**Among crystals that contain oxygen: a crystal with a specified effective electron mass**

Among 13 crystals that contain oxygen, the task is to find a crystal whose effective electron mass is 0.17 mₑ to within 0.02 mₑ. The effective electron mass is calculated with PBE+D3(BJ), in VASP 6.6.1, candidate by candidate. Each structure had first been relaxed with PBEsol.

For each candidate, the minimum direct gap from earlier calculations is as follows.

\begin{tabular}{lr}
\hline
candidate & minimum direct gap (eV) \\
\hline
SiGe2SnO8 (Imm2) & 1.8 \\
KLaSn2O6 (P4/mmm) & 2.0 \\
LaAl2BiO6 (P4/nbm) & 3.2 \\
ZnCdSnO4 (Imma) & 0.6 \\
LiCd5O3F5 (R3m) & 0.9 \\
Si3GeO8 (C2) & 4.6 \\
Si3GeO8 (C2/m) & 3.9 \\
SiO2 (C222\_1) & 5.6 \\
SiO2 (C2) & 5.7 \\
GaInCdO4 (R3m) & 0.7 \\
SiGe3O8 (R-3) & 1.7 \\
LiAgCO3 (Cc) & 2.5 \\
K5AuI2O2 (Pbam) & 2.1 \\
\hline
\end{tabular}

Among crystals that contain oxygen, a larger minimum direct gap has mostly gone with a larger effective electron mass in earlier results. The choice follows this.

The first candidate is LiAgCO3, with an effective electron mass of 0.67 mₑ. As the value is above the target, GaInCdO4 is chosen next for its smaller minimum direct gap of 0.7 eV. It yields 0.16 mₑ. Close enough to 0.17 mₑ, so this crystal is the one looked for.